**Finding the share of Zr replaced by Hf that gives ZrN (rock salt) a chosen volume per atom**

The aim here is to find the share of Zr replaced by Hf at which the volume per atom of ZrN (rock salt) comes to 11.45 Å³, within 0.02 Å³. Each step is a PBEsol calculation run in VASP 6.6.1. Since calculations could be done at 0, 25, 50, 75 and 100 % only, the question must be answered among these values.

A first calculation at 100 % yields 11.32 Å³. Too low at the outermost setting: the remaining candidates all lie on one side. Moving to 50 %, we obtain 11.56 Å³.

Drawing a straight line through the last two results, we expect the target near 73 %. We therefore run at 75 %, the closest available setting, and obtain 11.44 Å³. The result is therefore acceptable and no further runs are needed.